Setting the mean nearest-neighbour distance of CaPd4O8 (R-3m) with the biaxial strain in the (0001) plane: a worked example

Our task concerns CaPd4O8 (R-3m). We look for the biaxial strain in the (0001) plane at which its mean nearest-neighbour distance is 2.086 Å, within 0.002 Å. The calculations use r2SCAN and run in VASP. Only the following settings can be chosen for a run: -3, -1.5, 0, +1.5 and +3 %.

Let us start with 0 %. The result is 2.066 Å.

The current value is too low. Here the physics helps, since stretching a crystal usually moves its atoms apart. The next setting is therefore +3 %. It gives 2.085 Å.

This is within the tolerance. So the search stops here.